Matching a required formation energy within crystals that contain lanthanum

Candidates: 11 crystals that contain lanthanum. The formation energy of each is calculated in turn with PBEsol in the unnamed code until one reaches -1.92 eV/atom within 0.10 eV/atom.

Mean nearest-neighbour distance for each candidate, from earlier calculations:

```
candidate           mean nearest-neighbour distance (Å)
LaGdY10 (Cm)                                     3.4907
LaMnO3 (R-3c)                                    2.0515
La2MgSiO6 (R-3)                                  1.9536
LaYGa2O6 (I-42m)                                 2.0420
La2InNi2 (P4/mbm)                                2.7794
LaRu2Si2 (I4/mmm)                                2.5448
La2TaN3O (Immm)                                  2.1342
La3Ge7 (Cmmm)                                    2.9314
La2LuAlO6 (P4/mmm)                               2.0933
LaFe2PbO6 (R32)                                  2.0431
SrLa (Cmmm)                                      3.7158
```

The choice of candidate follows a trend seen in earlier results for crystals that contain lanthanum. There, a larger mean nearest-neighbour distance mostly comes with a higher formation energy.

The search starts with La2MgSiO6, which gives -3.26 eV/atom. To raise the value, a crystal with a larger mean nearest-neighbour distance is taken: LaRu2Si2, at 2.5448 Å. Its result is -0.89 eV/atom. A straight line through the last two results places the target at a mean nearest-neighbour distance of about 2.2879 Å. Of the remaining candidates, La2TaN3O is nearest, at 2.1342 Å, and gives -1.86 eV/atom. This is the crystal sought, and the search ends.